**Determination of the pressure at which MgTe (wurtzite) attains a specified volume per atom**

Calculations with PBE in the unnamed code are used to establish the pressure that gives MgTe (wurtzite) a volume per atom of 22.19 Å³, to within 0.50 Å³. The available settings are restricted to 0, 2.1, 22.5 and 30 GPa.

Starting at 0 GPa, the calculation yields 34.49 Å³. A value that is too high has been obtained up to this point. Given that pressure lowers the volume per atom, the next run is made at 22.5 GPa. The result is 23.48 Å³.

Since the target was approached but not reached, the search is continued to 30 GPa, where 22.14 Å³ is obtained. With this result inside the tolerance, the search is complete after three runs. Interpolating between the runs, a value of exactly 22.19 Å³ is expected at about 29.72 GPa.

The calculations referred to above are collected in the table that follows, listed in sequence.

| pressure (GPa) | volume per atom (Å³) |
|---|---|
| 0 | 34.49 |
| 22.5 | 23.48 |
| 30 | 22.14 |